Finding the pressure that gives ZnAg2SnS4 (I-42m) a target lattice parameter c

We want to find the pressure at which ZnAg2SnS4 (I-42m) has a lattice parameter c of 11.770 Å, give or take 0.006 Å. The runs use PBEsol in Quantum ESPRESSO. You can choose from 0, 1.5, 3, 4.5 and 6 GPa. Other settings cannot be run.

Our first setting is 6 GPa, which gives 11.759 Å. So far the value is too low, and pressure usually shortens the lattice parameters. That points to 4.5 GPa as the next setting, and it gives 11.773 Å. This meets the target within the tolerance. The search took two runs in total.